At which biaxial strain in its plane does WTe2 (single layer) reach a mean nearest-neighbour distance of 2.7316 Å, within 0.0008 Å? We answer this with PBEsol calculations in GPAW. Only the settings -1.5, -0.75, 0, +0.75 and +1.5 % are available for runs.

We start at 0 % and obtain 2.7279 Å. The value so far is too low. Since stretching a crystal usually moves its atoms apart, the next run uses +0.75 %, which gives 2.7313 Å. This lies within the tolerance of the target, so the search ends after two runs.